I ask which of 10 crystals of three elements has a Debye temperature of 400.26 K, within 20.00 K, and calculate the Debye temperature for one candidate at a time with MACE-MPA-0 in MACE 0.3.16. Earlier calculations give the following values of mean nearest-neighbour distance for the candidates.

| candidate | mean nearest-neighbour distance (Å) |
|---|---|
| MgSiO3 (R32) | 1.8538 |
| Lu2Ti2O7 (Fd-3m) | 2.0189 |
| AlNiCu (P3m1) | 2.4705 |
| Nb3W2Mo (P3m1) | 2.7927 |
| ZrHf3O8 (P-1) | 2.0856 |
| NbAl2Ir (I-4m2) | 2.7395 |
| VRuSi (half-Heusler) | 2.4935 |
| In4AsP3 (P-43m) | 2.6022 |
| Ba3PbO (Pm-3m) | 2.9961 |
| Sc3SN2 (Immm) | 2.2436 |

The choice is guided by a trend seen earlier for crystals of three elements. Where the mean nearest-neighbour distance is larger, the Debye temperature is mostly lower.

A first calculation, for Ba3PbO, gives a Debye temperature of 184.37 K.

Too low. I therefore pick NbAl2Ir, whose mean nearest-neighbour distance is smaller at 2.7395 Å, and obtain 329.13 K.

From the last two results, a straight line points to a mean nearest-neighbour distance of about 2.6134 Å. I take In4AsP3, whose mean nearest-neighbour distance of 2.6022 Å is the closest remaining, and get 260.34 K.

With In4AsP3 the value moved the wrong way, which shows that mean nearest-neighbour distance is not the only factor. I carry on. Since the result lies below the target, I choose a candidate with a smaller mean nearest-neighbour distance. It is AlNiCu (2.4705 Å), and the result is 389.24 K.

So this is the crystal the search was meant to find.